### Adjusting strain along [11-20] under uniaxial stress to set the density of HfTiSe4 (P-3m1)

Calculations with r2SCAN+D3(BJ) in VASP 6.6.1 were used to find the strain along [11-20] under uniaxial stress that brings the density of HfTiSe4 (P-3m1) to 6.281 g/cm³ within 0.005 g/cm³. Within this data set, the setting takes the values 0, +1, +2 and +3 % only.

At 0 %, the first calculation yields 6.386 g/cm³.

Because stretching a crystal usually lowers its density and the present value is too high, setting +2 % was taken next. It gave 6.313 g/cm³.

A straight line through the last two runs reaches the target at about +2.9 %. The nearest available setting is +3 %, which gives 6.278 g/cm³.

With this result inside the tolerance, the search is complete. It required three runs.